Task: find the strain along [0001] under uniaxial stress at which HfCuN2 (P3m1) has a Fermi velocity of 2.48 ×10⁵ m/s (tolerance 0.01 ×10⁵ m/s). Method: PBE, in FLEUR MaX-R8.1. Runs can be made only at -4.5, -3, -1.5 and 0 %.

First run, at 0 %: 2.45 ×10⁵ m/s. Since the first run already sat at an end of the range and came out too low, every remaining candidate lies on one side of it. Next: -1.5 %. Result: 2.48 ×10⁵ m/s. The target is 2.48 ×10⁵ m/s, and this result is within the tolerance. Total: two runs.